Searching crystals that contain barium for a target formation energy

Which of 13 crystals that contain barium has a formation energy of -0.73 eV/atom, within 0.10 eV/atom? I calculate the formation energy with PBE in Quantum ESPRESSO 7.5, one candidate at a time. I list below the volume per atom of each candidate, as known from earlier calculations.

```
candidate,volume per atom (Å³)
BaSrTi2O6 (Pm),12.877
Ba3SrZr4O12 (Pm),14.909
BaSr2Zr3O9 (Cmmm),14.730
BaSrO2 (P4/mmm),19.869
K2Ba3SrCa2 (R3m),58.495
Ba2LaNbO6 (C2/m),16.502
Ba2InBi (Amm2),42.117
BaRu2As2 (I4/mmm),21.809
Ba3ZrTi2O9 (Amm2),13.932
Ba2CrSi2O8 (P4bm),14.965
BaMg3S4 (Pm-3m),23.098
BaSr2Ti3O9 (Cmmm),12.498
BaYO3 (Imma),17.179
```

For crystals that contain barium, a larger volume per atom has mostly gone with a higher formation energy in earlier results, and this guided my choice. Starting with BaSrTi2O6, I obtain a formation energy of -3.12 eV/atom. Since the value is below the target, I choose Ba2InBi, whose volume per atom is larger at 42.117 Å³. Its result is -0.69 eV/atom. It matches the target of -0.73 eV/atom, so the search ends with this crystal.